We look among 8 films with (101) faces that contain silver for one with a work function of 3.45 eV, within 0.05 eV. The candidates are calculated one after the other with PBEsol, using the unnamed plane-wave code. The table below lists the mean nearest-neighbour distance of each candidate, taken from earlier calculations.

<table>
<tr><th>candidate</th><th>crystal structure</th><th>film</th><th>mean nearest-neighbour distance (Å)</th></tr>
<tr><td>Th4AgHg(101)</td><td>–</td><td>9 Å, Hg at the surface</td><td>3.07</td></tr>
<tr><td>Th2Ag(101)</td><td>I4/mcm</td><td>6.8 Å</td><td>3.05</td></tr>
<tr><td>Th4CuAg(101)</td><td>–</td><td>9 Å, Ag at the surface</td><td>2.94</td></tr>
<tr><td>Cu2Ag3(101)</td><td>P4/nmm</td><td>5.6 Å</td><td>2.61</td></tr>
<tr><td>Th4ZnAg(101)</td><td>–</td><td>9 Å, Zn at the surface</td><td>3.01</td></tr>
<tr><td>Zr4AgAu(101)</td><td>P4/mmm</td><td>12.5 Å</td><td>2.94</td></tr>
<tr><td>Th4AgAu(101)</td><td>–</td><td>9 Å, Au at the surface</td><td>3.03</td></tr>
<tr><td>AgAu(101)</td><td>P4/mmm</td><td>14.1 Å</td><td>2.85</td></tr>
</table>

The choice is guided by earlier results for films with (101) faces that contain silver, in which those with a larger mean nearest-neighbour distance mostly have a smaller work function.

The search begins with Th4AgAu(101), for which the calculation gives 3.39 eV.

Since the value falls short of the target, the next candidate should have a smaller mean nearest-neighbour distance. This is Th4ZnAg(101), at 3.01 Å, which yields 3.38 eV.

This goes against the rule of thumb: Th4ZnAg(101) lies further from the target than before. Mean nearest-neighbour distance is therefore not all that matters, and we carry on. As the result lies below the target, the next choice is Th4CuAg(101), with a smaller mean nearest-neighbour distance of 2.94 Å. It gives 3.47 eV.

This crystal meets the requirement, and the search is complete.